# A screen of films with (100) faces by net spin moment per atom

This page records a search among 11 films with (100) faces for a net spin moment per atom of 1.1 μB (tolerance 0.1 μB). Each candidate was calculated individually with PBEsol as implemented in the unnamed plane-wave code. Values of the density of states near the Fermi level from earlier calculations are available for all candidates and are shown in the table.

```
candidate	crystal structure	film	DOS within 0.2 eV of the Fermi level (states/eV per atom)
Fe2Co3NiIr(100)	–	10 Å, Ir at the surface	1.1
MnP(100)	Pnma	5.1 Å	0.7
Fe5Ni2(100)	C2/m	12.2 Å	1.1
LiZn2Ru(100)	–	7 Å, Li at the surface	0.6
CaMnBi2(100)	P4/nmm	9.0 Å	0.7
ThFe2Si2(100)	I4/mmm	6.0 Å	1.1
YMn2GeC(100)	Cmcm	5.6 Å	0.7
Mn2Fe2Co(100)	C2/m	5.7 Å	1.4
Th2CoN3(100)	Immm	7.0 Å	0.4
MgMnGe(100)	P4/nmm	7.7 Å	0.6
Sr2FeClO3(100)	P4/nmm	7.7 Å	0.2
```

In earlier results for films with (100) faces, crystals with a higher density of states near the Fermi level have mostly shown a larger net spin moment per atom. This observation is used to choose among the candidates.

1. The value obtained for Fe2Co3NiIr(100), the starting candidate, is 1.6 μB.
2. As the result exceeds the target, the search moves to a lower density of states near the Fermi level. The next candidate, MnP(100) (0.7 states/eV per atom), yields 1.1 μB.

Since the value is within the tolerance, this crystal is identified as the one sought, and no further candidates need to be examined.